Screening crystals that contain phosphorus for a target transverse speed of sound

We sought, among 8 crystals that contain phosphorus, a crystal with a transverse speed of sound of 4.0 km/s to within 0.1 km/s. Candidates were calculated one after another with r2SCAN+rVV10 using the unnamed code.

The known values of the mean atomic mass for the candidates are given in the following table.

| candidate | structure | mean atomic mass (u) |
|---|---|---|
| In6SbAs2P3 | P31m | 88 |
| In3As2P | Imm2 | 88 |
| Al3As2P | P3m1 | 44 |
| Pb3BPO3 | P6_3/mmc | 89 |
| Al4As3P | Amm2 | 45 |
| BP | zinc blende | 21 |
| MgSiP2 | I-42d | 29 |
| In2AsP | P3m1 | 84 |

For crystals that contain phosphorus, earlier results indicate that the transverse speed of sound is mostly lower where the mean atomic mass is higher. The search made use of this relation.

The calculation for Pb3BPO3, taken first, gives 1.8 km/s. With the value below the target, the search moved to Al4As3P, a crystal with a lower mean atomic mass (45 u), which gives 3.7 km/s. Fitting a straight line to the last two points, the target corresponds to a mean atomic mass near 38 u. Al3As2P, at 44 u, is the nearest candidate left and yields 3.8 km/s. Since the result is too low, MgSiP2, whose mean atomic mass is lower at 29 u, was calculated next, giving 4.0 km/s. As this value matches the target within the tolerance, the search ends with this crystal, after four runs in total.